Exercise: find the strain along [100] under uniaxial stress for which the band gap of NaGaSi2O6 (C2/c) equals 4.076 eV to within 0.006 eV. We use PBE, as implemented in VASP 6.6.1. The calculations are limited to the settings 0, +0.75, +1.5 and +2.25 %.

At 0 %, the calculation gives 4.153 eV.

The first setting lies at the end of the range. Its value is too high. So the search continues on the one side that is left, with +1.5 %. This gives 4.075 eV.

The value matches the target within the tolerance. The search is complete after two runs.